This search looks for the pressure giving HfSe2 (CdI2 type) a lattice parameter c of 5.8700 Å, with a tolerance of 0.0200 Å. Each run is a PET-OMat-S+D3(BJ) calculation in UPET 0.3.1. Runs can only be done at 0, 1, 2 and 4 GPa. Nothing in between is available.

Starting at 0 GPa, the result is 6.0579 Å. Current result too high. Physically, pressure usually shortens the lattice parameters. That points towards 1 GPa, which returns 5.9710 Å. The last two runs, joined by a straight line, point to roughly 2.2 GPa. Running at 2 GPa, the nearest available, gives 5.9048 Å. That step helped but fell short, and the next run goes on to 4 GPa. Result: 5.8090 Å. Closing this one unmatched. 2 GPa is the closest result (5.9048 Å), but like its neighbour it sits outside the tolerance. Since 5.8700 Å lies between the results for 2 GPa and 4 GPa, a straight-line estimate puts it at about 2.7 GPa.

For the record, every run described above, oldest first:

```
pressure (GPa),c (Å)
0,6.0579
1,5.9710
2,5.9048
4,5.8090
```